### The density of crystals of two elements and the search for a target value

Among 11 crystals of two elements, a crystal with a density of 17.41 g/cm³ is sought, with a tolerance of 0.50 g/cm³. Each candidate is calculated in turn, using PBE in SIESTA.

The mean atomic mass of each candidate is already known and listed below.

```
candidate   structure  mean atomic mass (u)
MnPt3      Cu3Au type                   160
Al2Tl       CdI2 type                    86
GeTe        rock salt                   100
NbAg             R-3m                   100
AlW2             Fmmm                   132
AlAg             R-3m                    67
Pt3W           I4/mmm                   192
TaRu        CsCl type                   141
ZnF2         P4_2/mnm                    34
MnNi3      Cu3Au type                    58
Rh2O3            R-3c                    51
```

For crystals of two elements, earlier results link mean atomic mass and density. Those with a higher mean atomic mass mostly have a higher density. This relation guides the choice.

The first calculation is for AlAg. It yields a density of 6.57 g/cm³. Being below the target, this calls for a candidate with a higher mean atomic mass. MnPt3, at 160 u, gives 17.50 g/cm³. The result meets the target of 17.41 g/cm³ within the tolerance. This crystal is the one sought, and the search ends after two runs.